Among 9 crystals of space group R-3m, the task is to identify a crystal whose density equals 5.506 g/cm³ within 0.500 g/cm³. Each candidate in turn is calculated with optB86b-vdW in VASP 6.6.1. The following table gives the mean atomic mass of each candidate, which is known beforehand.

| candidate | mean atomic mass (u) |
|---|---|
| Ta2W3 | 182.7 |
| Ti4AlW2Sn | 88.1 |
| Re2W3 | 184.8 |
| Zr3TiS8 | 48.2 |
| NiRu | 79.9 |
| Nb2W3 | 147.5 |
| CoPtO2 | 71.5 |
| Bi3SbSe6 | 122.3 |
| GaInN2 | 53.1 |

For crystals of space group R-3m, it is known from earlier results that the mean atomic mass and the density mostly rise together: those with a higher mean atomic mass tend to have a higher density. This served as a guide in choosing.

For Zr3TiS8, the first candidate, the density is 3.635 g/cm³.

The value falls short of the target, and the search therefore moves to a higher mean atomic mass. For CoPtO2, with a mean atomic mass of 71.5 u, the result is 11.503 g/cm³.

By a linear estimate from the last two runs, the target lies at a mean atomic mass of about 53.7 u. The calculation for the nearest remaining candidate, GaInN2 with 53.1 u, gives 7.900 g/cm³.

At this point the search comes to an end without a match. Taken together, the results so far and the rule that guided the search place the wanted crystal at a mean atomic mass between 48.2 u and 53.1 u, yet none of the candidates not yet tried falls in that interval. The closest result was that of Zr3TiS8, at 3.635 g/cm³.